The formation energy was to come to -1.58 eV/atom, within 0.07 eV/atom, for one of 8 crystals of space group I422. The candidates were calculated singly with r2SCAN in the unnamed code.

Known values of the mean atomic mass for the candidates were as follows:

```
candidate  mean atomic mass (u)
SrCaO4                    31.95
KNaAl2Te4                 78.31
In4CuAg                  105.12
InTl3S4                  107.03
Ga4CuIr                   89.11
BaSrO4                    48.16
Al4CuPt                   61.09
CuPt4Ir                  172.68
```

Among crystals of space group I422, earlier results had shown that the formation energy was mostly higher where the mean atomic mass was higher. The candidates were picked with this in mind. In4CuAg came first and gave a formation energy of -0.01 eV/atom. The value was above the target. A lower mean atomic mass was needed, and SrCaO4, at 31.95 u, gave -1.97 eV/atom. By a straight line through the last two points, the target lay at a mean atomic mass of about 46.51 u. Among the remaining candidates BaSrO4 was nearest (48.16 u) and gave -1.88 eV/atom. The value was below the target. A higher mean atomic mass was needed, and Al4CuPt, at 61.09 u, gave -0.46 eV/atom. Search stopped after four runs. The results and the guiding rule placed the mean atomic mass of the wanted crystal between 48.16 u and 61.09 u. No candidate left untried had a mean atomic mass in that interval. Closest result: BaSrO4, with -1.88 eV/atom.